Which of 12 films with (010) faces has a surface energy of 0.649 J/m², within 0.070 J/m²? The surface energy is calculated with MACE-MPA-0+D3(BJ) in MACE, one candidate at a time. The table lists the mean nearest-neighbour distance of every candidate, taken from earlier calculations.

| candidate | crystal structure | film | mean nearest-neighbour distance (Å) |
|---|---|---|---|
| Sc2TiSiO7(010) | Cm | 4.3 Å | 1.7837 |
| TiSiO4(010) | Cmmm | 6.4 Å | 1.7862 |
| NaSc2AgO4(010) | C2/m | 4.8 Å | 2.0886 |
| InSe(010) | Pnnm | 5.5 Å | 2.8216 |
| Ge2N2O(010) | Cmc2_1 | 8.7 Å | 1.7811 |
| BiSI(010) | Pnma | 6.2 Å | 2.7244 |
| SiGeO4(010) | Cmmm | 9.2 Å | 1.8117 |
| RbKCu2O4(010) | Amm2 | 9.4 Å | 2.0482 |
| Si2N2O(010) | Cmc2_1 | 11.1 Å | 1.6545 |
| TaNO(010) | P2_1/c | 7.6 Å | 1.9586 |
| Al2InAsP2(010) | Imm2 | 12.0 Å | 2.3935 |
| Ga2AsP(010) | Cm | 5.9 Å | 2.3574 |

Earlier results for films with (010) faces show that those with a larger mean nearest-neighbour distance mostly have a lower surface energy. This guides the choice of candidates.

For TaNO(010), the first candidate, the surface energy is 3.123 J/m². Since the value is above the target, the search moves to a larger mean nearest-neighbour distance. InSe(010), at 2.8216 Å, yields 0.501 J/m². A straight line through the two latest results gives a mean nearest-neighbour distance of about 2.7729 Å. BiSI(010) comes nearest with 2.7244 Å, and its result is 0.554 J/m². Too low. A crystal with a smaller mean nearest-neighbour distance is chosen, Al2InAsP2(010) (2.3935 Å), and gives 1.053 J/m². After four runs, the search stops without a result. The target was 0.649 J/m². The results and the search rule place the mean nearest-neighbour distance of the wanted crystal between 2.3935 Å and 2.7244 Å, and none of the remaining candidates has a mean nearest-neighbour distance in this interval. The nearest value came from BiSI(010), at 0.554 J/m².